# Dependence of the strain normal to the plane of Ba2BiSbO6 (R-3) on biaxial strain in the (0001) plane

For Ba2BiSbO6 (R-3), the biaxial strain in the (0001) plane that gives a strain normal to the plane of -0.48 % within 0.10 % is determined with r2SCAN, using VASP. The available settings are limited to -1, -0.5, +0.5 and +1 %.

The initial calculation is performed at -1 % and yields 1.01 %. Because a crystal that is stretched in a plane usually gets thinner across it, and the value so far is too high, the search was moved to +0.5 %. A value of -0.48 % was found. The tolerance is met, and the search is concluded after two runs.